Finding the thickness of a film with (11-20) faces that gives GaAlAs2 (R3m) the wanted electron affinity

Target: an electron affinity of 4.315 eV for GaAlAs2 (R3m), within 0.020 eV, to be reached by adjusting the thickness of a film with (11-20) faces. Runs use r2SCAN in the unnamed plane-wave code. These calculations use structures previously relaxed with PBEsol. Possible settings: 6, 10, 14 and 18 Å only.

Run one is at 10 Å and gives 4.354 eV.

The result lies above the target, so a second run at 14 Å is needed to find the direction. It gives 4.302 eV. Close enough to 4.315 eV, and the search stops here.